The workflow calculates the formation energy of 13 crystals that contain tin, one at a time. It stops when a result lies within 0.09 eV/atom of -0.53 eV/atom. The calculations use PBE in CP2K.

The following table lists the mean nearest-neighbour distance of each candidate. These values come from earlier calculations.

| candidate | structure | mean nearest-neighbour distance (Å) |
|---|---|---|
| ZnCdSnO4 | Pmc2_1 | 2.040 |
| TiNiSn | half-Heusler | 2.589 |
| TiGe2SnO8 | Cmmm | 1.956 |
| Mn2WSn | Heusler | 2.650 |
| HfSn3O8 | P-4m2 | 2.054 |
| Zr4Hf3Sn | Pmm2 | 3.145 |
| Re6GeSnC2 | P4/mmm | 2.222 |
| SrZrSnPbO6 | I-4 | 2.215 |
| MgSn5O6 | Cm | 2.165 |
| MgTiGeSnO6 | R3 | 2.012 |
| TiMo2SnS8 | C2/m | 2.447 |
| In3Ag3SnSb | Pm | 2.891 |
| TiSn3O8 | P2 | 2.011 |

In earlier results for crystals that contain tin, the mean nearest-neighbour distance and the formation energy mostly rise together. Candidates with a larger mean nearest-neighbour distance are therefore expected to have a higher formation energy. This guides the choice.

The search begins with TiMo2SnS8, which gives a formation energy of -0.68 eV/atom. The result lies below the target. The search moves to a larger mean nearest-neighbour distance. The next candidate is Mn2WSn, with 2.650 Å. It yields 0.27 eV/atom. The linear estimate through the last two points is a mean nearest-neighbour distance of about 2.479 Å. No remaining candidate matches it exactly. TiNiSn is nearest, at 2.589 Å, and gives -0.48 eV/atom. This is the crystal the search was looking for. It was found after three runs.